We search for the biaxial strain in the (0001) plane that gives GaInO3 (R-3) a density of 6.813 g/cm³ within 0.006 g/cm³. The density is calculated with r2SCAN in VASP. Only the settings -0.5, 0, +0.5 and +1 % are available for calculation.

At 0 %, the first run yields 6.895 g/cm³. The last result was too high. The relevant physical fact is that stretching a crystal usually lowers its density. Accordingly, +0.5 % was chosen next. This run gave 6.856 g/cm³. A linear estimate gives about +1.05 %. The nearest setting that can be used is +1 %. It gives 6.817 g/cm³. The deviation from 6.813 g/cm³ is within the tolerance. In total, the search took three runs.